## Searching crystals that contain hafnium for a chosen formation energy

The aim is to find, among 11 crystals that contain hafnium, a crystal with a formation energy of -1.00 eV/atom, allowing 0.10 eV/atom. Calculations with LDA in VASP 6.6.1 are done for one candidate after another. Earlier calculations give the volume per atom of each candidate, as listed in the following table.

<table>
<tr><th>candidate</th><th>structure</th><th>volume per atom (Å³)</th></tr>
<tr><td>CaHfH6</td><td>C2/m</td><td>7.40</td></tr>
<tr><td>Hf2WMoO8</td><td>Cmmm</td><td>11.66</td></tr>
<tr><td>HfRhP</td><td>half-Heusler</td><td>16.78</td></tr>
<tr><td>Hf3Ag3Sn2</td><td>P4mm</td><td>18.90</td></tr>
<tr><td>RbCaHfNbO6</td><td>F-43m</td><td>12.94</td></tr>
<tr><td>Sr2HfTiO6</td><td>P4/m</td><td>12.35</td></tr>
<tr><td>Hf4Ta3</td><td>Imm2</td><td>19.20</td></tr>
<tr><td>HfMn2</td><td>P6_3/mmc</td><td>13.11</td></tr>
<tr><td>Zr2HfN3</td><td>I4/mmm</td><td>11.45</td></tr>
<tr><td>Hf3CN2</td><td>P-3m1</td><td>11.44</td></tr>
<tr><td>Hf3TiO8</td><td>Amm2</td><td>10.26</td></tr>
</table>

Earlier results for crystals that contain hafnium show that those with a larger volume per atom mostly have a higher formation energy. This trend guides the choice among the candidates. Starting with RbCaHfNbO6, we obtain a formation energy of -3.28 eV/atom. As the value is too low, the next candidate should have a larger volume per atom. For Hf3Ag3Sn2, with 18.90 Å³, the calculation gives -0.22 eV/atom. A straight line through the last two results puts the target at a volume per atom of about 17.38 Å³. Among the remaining candidates, HfRhP comes nearest, at 16.78 Å³, and it gives -1.06 eV/atom. Since this result falls within the tolerance, this is the crystal that was sought, found after three runs.